Which share of Cl replaced by Br gives AgCl (rock salt) a lattice parameter a of 5.445 Å, within 0.010 Å? Each run is a PBEsol calculation in VASP 6.6.1. Runs are limited to 0, 25, 50, 75 and 100 %.

First run at 25 %: 5.507 Å. The value is above the target, and the direction is not yet known. Second run at 50 % gives 5.566 Å. The step went the wrong way, so the next run is at 0 %. Result: 5.445 Å. This meets the target within the tolerance, and no further runs are needed.